Which of 14 crystals that contain nitrogen has a band gap of 2.42 eV, within 0.10 eV? The band gap is calculated with rVV10 in Quantum ESPRESSO 7.5, one candidate at a time. Prior to these calculations, all structures were relaxed using PBE. The candidates are listed below together with their known mean atomic mass.

| candidate | structure | mean atomic mass (u) |
|---|---|---|
| ZrSi4GeN8 | Pm | 27.73 |
| Ta2W3N5 | P-6m2 | 98.35 |
| YSc2InN4 | Cmmm | 43.71 |
| Ti3AlN | Pm-3m | 36.92 |
| Hf2TiN3 | C2/m | 74.48 |
| MgZrN2 | R-3m | 35.89 |
| Al10GaBN12 | P1 | 21.60 |
| Zr4C3N | Pm-3m | 51.87 |
| Mg4ZrN4 | P-43m | 27.16 |
| Sc2InBN4 | Cmmm | 33.95 |
| AlIn3N4 | Pm-3m | 53.43 |
| Al5BN6 | P1 | 19.15 |
| HfN | rock salt | 96.25 |
| Al5GaN6 | Cm | 24.06 |

The choice is guided by earlier results for crystals that contain nitrogen, in which the band gap is mostly smaller where the mean atomic mass is higher.

The first candidate is Al5BN6, and its band gap comes out as 3.60 eV. The value exceeds the target. Next, Ti3AlN is chosen for its higher mean atomic mass (36.92 u), and 0.00 eV is obtained. By a straight line through the last two points, the target lies near a mean atomic mass of 24.97 u. Al5GaN6, with 24.06 u, comes closest and gives 3.54 eV. A straight line through the last two results puts the target at a mean atomic mass of about 28.13 u. Of the remaining candidates, ZrSi4GeN8 comes nearest (27.73 u) and gives 2.49 eV. This crystal is accordingly taken as the one that was looked for, and no further crystals are examined.